Which pressure gives LiNb2HO6 (R3) a mean nearest-neighbour distance of 1.724 Å, within 0.001 Å? We address this with PBEsol calculations in VASP. Calculations are available only at 0, 1.5, 3 and 6 GPa.

We start at 0 GPa. This gives 1.739 Å. The result to date is too high. The next step follows from the fact that pressure usually brings the atoms closer together. Setting 3 GPa gives 1.731 Å.

A linear estimate places the target near 5.6 GPa. The closest available setting is 6 GPa. The run gives 1.724 Å. This is within the tolerance, so no further run is needed.